The task is to find the biaxial strain in the (0001) plane that gives MoTeSe (P-6m2) a volume per atom of 21.8 Å³. The result may differ from the target by 0.1 Å³. Each run uses r2SCAN+D3(BJ) in VASP. We can run calculations at the following settings only: -4.5, -3, -1.5 and 0 %.

At 0 %, the first run gives 22.8 Å³. At this point the value is too high. The relevant fact is that stretching a crystal usually gives it more volume. This points to −3 % as the next setting. The run gives 21.8 Å³. This value is close enough to 21.8 Å³. The search ends after two runs.